**Searching crystals that contain lithium for a target formation energy**

Among 15 crystals that contain lithium, I wanted one with a formation energy of -1.4652 eV/atom, to within 0.0800 eV/atom. The formation energy was calculated with PBE in Quantum ESPRESSO 7.5 for one candidate at a time. For each candidate, the mean nearest-neighbour distance from earlier calculations is as follows.

| candidate | mean nearest-neighbour distance (Å) |
|---|---|
| Li6I3N (I4/m) | 2.2336 |
| LiAg2 (P-3m1) | 2.7736 |
| LiHf2CuSe5 (Cmcm) | 2.5830 |
| Li4AgCl5 (I4/mmm) | 2.5390 |
| LiMgOs2O6 (R32) | 1.9599 |
| Na2Li2SeS3 (P3m1) | 2.5138 |
| Li2Co3SbO8 (R-3m) | 1.9469 |
| LiGaO2 (P4/mmm) | 1.9240 |
| LiZrCuS3 (Cmcm) | 2.4107 |
| LiBeBi (P4/nmm) | 2.7162 |
| Li2MgAg3 (P-3m1) | 2.7665 |
| LiFeP (P4/nmm) | 2.3467 |
| Li2NbVO6 (R-3) | 1.9217 |
| LiSc2Ga2 (P4/mbm) | 2.7270 |
| LiTlF4 (R-3m) | 2.0699 |

Among crystals that contain lithium, a larger mean nearest-neighbour distance has mostly gone with a higher formation energy in earlier results, so I let that guide which candidate to try. The search starts at Li6I3N, whose formation energy is -0.9591 eV/atom. That is too high, so next is a crystal with a smaller mean nearest-neighbour distance: LiMgOs2O6, with 1.9599 Å. It gives -1.4176 eV/atom. That is close enough to -1.4652 eV/atom, so the search ends with this crystal.